The elastic constant C12 of 12 crystals of three elements is calculated one candidate at a time, with r2SCAN in the unnamed code, until one comes within 6.0 GPa of 40.6 GPa. Earlier calculations give the following values of volume per atom for the candidates.

```
candidate         volume per atom (Å³)
Nb4C3N (Pm-3m)                   11.12
Ag2AuSn (P3m1)                   19.53
NiRuSi4 (P4/mmm)                 13.86
TaVC2 (P-3m1)                    10.57
AlGa2Sb3 (I-4m2)                 29.05
MgGeO3 (R-3)                      9.70
TiAl2Ag (P4/mmm)                 16.13
In5AsP4 (I-4)                    26.28
RbMgBi (P4/nmm)                  36.00
VWN2 (P-6m2)                      9.40
TaNb2N3 (R32)                    10.83
RbClO3 (R3m)                     17.32
```

Among crystals of three elements, earlier calculations indicate that those with a larger volume per atom generally have a lower elastic constant C12, and the selection was made on this basis.

The first calculation, for AlGa2Sb3, yields an elastic constant C12 of 19.2 GPa. Since the result is too low, Ag2AuSn is chosen next for its smaller volume per atom of 19.53 Å³. Its calculated value is 79.7 GPa. A linear estimate from the last two results places the target near a volume per atom of 25.68 Å³. The closest remaining candidate is In5AsP4 (26.28 Å³), which gives 43.5 GPa. Its value lies within the tolerance, and it is thus the crystal sought.